### Setting the volume per atom of MgCdTe2 (P3m1) by adjusting the biaxial strain in the (0001) plane

For MgCdTe2 (P3m1), I determine with PBEsol calculations in VASP the biaxial strain in the (0001) plane at which the volume per atom comes to 34.449 Å³ within 0.060 Å³. The settings available to me were -1.5, -0.75, 0, +0.75 and +1.5 %, and I have no results in between.

I start at 0 % and obtain 33.828 Å³.

At this point my result was too low. It is known that stretching a crystal usually gives it more volume, so the next setting I chose was +1.5 %, and it yielded 34.410 Å³.

This is close enough to 34.449 Å³ to meet the tolerance, and I stopped there.